The aim was to find the thickness of a film with (110) faces at which the mean nearest-neighbour distance of NaCr2S4 (P2/m) reached 2.336 Å within 0.003 Å. This was determined from PBE calculations in the unnamed plane-wave code. The grid of settings comprised 6, 9, 11.9 and 14.9 Å only.

The search began at 14.9 Å, where the value was 2.395 Å. The starting run was made at the end of the available range, and its value was too high. Only settings on one side were left, and 9 Å was tried next. It gave 2.378 Å. Since the previous step was in the correct direction but too small, a run at 6 Å, further along, was carried out. It yielded 2.336 Å. This lay close enough to the target of 2.336 Å, and the search stopped after three runs.